The target was a volume per atom of 21.746 Å³ for Si5Sn (P3m1), with a tolerance of 0.070 Å³, and the setting to find was the biaxial strain in the (0001) plane. All runs used PET-OMAD-S in UPET. Runs were possible at -2.4, -1.2, 0, +1.2 and +2.4 % and at no other settings.

Starting at 0 %, I got 22.150 Å³. The result so far was too high, and stretching a crystal usually gives it more volume. That pointed to -1.2 % as the next setting, which gave 21.784 Å³. The result was within the tolerance, which ended the search after two runs.